# Screening crystals that contain copper for a specified density

This experiment searches 12 crystals that contain copper for a density of 5.15 g/cm³, with a tolerance of 0.20 g/cm³. The density of each candidate is obtained separately with r2SCAN in GPAW. The candidates with their known mean atomic mass are as follows.

```
candidate      structure  mean atomic mass (u)
Cu2HgSnTe4          Ama2                 119.6
InCuSeS             Pmm2                  72.3
TlCuSe2            I-42d                 106.5
CuH4Cl2O2           C2/m                  18.9
CuMo              P4/nmm                  79.7
AlGaCu2O4          P-3m1                  36.0
AlGaCu      half-Heusler                  53.4
CuAgGeS3              Cm                  56.7
NaCuSnN2           P-4m2                  46.7
CuAg              P4/mmm                  85.7
CdCu2GeTe4          Ama2                 102.8
CuMo                R-3m                  79.7
```

Earlier work on crystals that contain copper shows that a higher mean atomic mass is mostly found together with a higher density, and this is used to direct the search.

1. The search starts with TlCuSe2, which gives 6.88 g/cm³.
2. Since the value lies above the target, CuAg is chosen for its lower mean atomic mass of 85.7 u. Its result is 9.81 g/cm³.
3. Against the rule of thumb, CuAg lies further from the target than before. The mean atomic mass evidently does not decide the matter alone, and the search goes on. Since the value lies above the target, CuH4Cl2O2 is chosen for its lower mean atomic mass of 18.9 u. Its result is 2.54 g/cm³.
4. Linear estimate from the last two results: a mean atomic mass of about 42.9 u. The closest candidate left is NaCuSnN2, at 46.7 u, which gives 5.01 g/cm³.

This crystal meets the target of 5.15 g/cm³, which concludes the search after four runs.